Dependence of the density of RuS2 (Pa-3) on biaxial strain in the (001) plane

At what biaxial strain in the (001) plane does the density of RuS2 (Pa-3) reach 6.133 g/cm³ within 0.020 g/cm³? Runs with PET-OMat-S in UPET 0.3.1 settle this. Calculations are available only at -1.5, -0.75, 0, +0.75 and +1.5 %, so the answer must be chosen from these settings.

At 0 %, the starting point, the result is 6.083 g/cm³.

It is known that stretching a crystal usually lowers its density. The present value is too low, so the search moves to −0.75 % and obtains 6.163 g/cm³.

Neither −0.75 % nor 0 % reaches 6.133 g/cm³ within the tolerance, although their results enclose it and the two settings are neighbours. The better of them is −0.75 %, giving 6.163 g/cm³. A straight line between their results meets the target at about −0.47 %.